Problem: at which strain along [100] under uniaxial stress does the density of WSO (Cmmm) reach 8.84 g/cm³, within 0.01 g/cm³? We answer this with calculations using PBE in SIESTA. The calculations are limited to the settings -1, 0, +1 and +2 %.

At 0 %, the calculation gives 8.81 g/cm³. Physics helps here: stretching a crystal usually lowers its density. The current value is too low. So we move to −1 %. Its result is 8.84 g/cm³. This lies within the tolerance, so we are done.